# Setting the minimum direct gap of MgZnO2 (R-3m) by biaxial strain in the (0001) plane

Target: a minimum direct gap of 2.852 eV for MgZnO2 (R-3m), within 0.007 eV. Setting: biaxial strain in the (0001) plane. Method: PBE in VASP 6.6.1. Runs can be done only at -2.4, -1.6, -0.8 and 0 %, and at no other settings.

Run one is at 0 % and comes out at 2.716 eV. Run one used an extreme setting, and its value was too low. That leaves settings on one side only, and -0.8 % comes next, giving 2.766 eV. Using a straight line through the two latest runs, the estimate is about -2.18 %. The nearest setting available is -2.4 %. Result: 2.855 eV. This is close enough to 2.852 eV, and the search ends.